**Finding the strain along [0001] under uniaxial stress that gives Ru (hcp) the wanted mean nearest-neighbour distance**

So here's the problem: for Ru (hcp), what strain along [0001] under uniaxial stress gives a mean nearest-neighbour distance of 2.6611 Å, to within 0.0030 Å? We'll work it out with PBEsol calculations in the unnamed code. Runs exist for -2, -1, 0, +1 and +2 %. Those are the only settings we can pick from.

At 0 %, the first calculation comes out at 2.6323 Å. The value so far is too low. We know that stretching a crystal usually moves its atoms apart, so the next setting should lie on the side that corrects this. That points to +2 %, which gives 2.6630 Å. Since this is within the tolerance of the target value, there is no need for another run.